Among 12 crystals that contain silicon, one with a band gap of 0.8 eV (tolerance 0.1 eV) is sought. The band gap is calculated candidate by candidate using AM05 in Quantum ESPRESSO. The candidates and their mean nearest-neighbour distance, taken from earlier calculations, are shown below.

```
candidate     structure  mean nearest-neighbour distance (Å)
Co4Si3Ge             R3                               2.3057
TiSiC2           P6_3mc                               1.9300
ZrSiC2             P3m1                               1.9512
SiC            wurtzite                               1.8854
SiGe          NiAs type                               2.5960
IrRuSi2          P4/mmm                               2.5382
TiSiN2O            P2_1                               1.7165
RuSi              P2_13                               2.3784
RuSi          rock salt                               2.4137
ZrPdSi     half-Heusler                               2.6112
SiSn        zinc blende                               2.6006
HfPtSi             Pnma                               2.5507
```

Earlier results for crystals that contain silicon show that those with a larger mean nearest-neighbour distance mostly have a smaller band gap, which guides the choice of candidate.

The first calculation, for HfPtSi, gives a band gap of 0.0 eV.

The value is below the target. The next candidate has a smaller mean nearest-neighbour distance: Co4Si3Ge, at 2.3057 Å, which gives 0.0 eV.

Since this lies below the target, the next candidate is TiSiC2, with a smaller mean nearest-neighbour distance of 1.9300 Å. It gives 1.1 eV.

A linear estimate from the last two results points to a mean nearest-neighbour distance of roughly 2.0325 Å. The closest remaining candidate is ZrSiC2, at 1.9512 Å, which gives 0.9 eV.

At 0.9 eV, ZrSiC2 falls within the tolerance, and the search ends after four runs.